### Finding the pressure that gives Sc2GeTe3Se (Imm2) the wanted lattice parameter a

So, for Sc2GeTe3Se (Imm2), we're looking for the pressure where the lattice parameter a comes out at 5.764 Å, within 0.002 Å. Each run is an r2SCAN calculation in the unnamed code. The runs available to us cover 0, 0.5, 1 and 1.5 GPa, and nothing in between.

At 1.5 GPa, the first calculation comes out at 5.734 Å. So far the result is too low. We know that pressure usually shortens the lattice parameters. That points us to 0.5 GPa, which comes out at 5.763 Å. Close enough to 5.764 Å, and the search ends after two runs.